Finding the biaxial strain in the (001) plane that gives La4SeSO4 (P2/m) a chosen volume per atom

The aim is to find the biaxial strain in the (001) plane at which La4SeSO4 (P2/m) has a volume per atom of 20.161 Å³, within 0.040 Å³. Each run is a PBEsol calculation in VASP. The search is limited to the settings 0, +1.2, +2.4 and +3.6 %, since runs are possible there and nowhere else.

The first run, at 0 %, gives 19.659 Å³.

So far the result is too low. It is known that stretching a crystal usually gives it more volume. This points to +2.4 % as the next setting, which gives 20.178 Å³. That lies within the tolerance around the target of 20.161 Å³. The search stops here.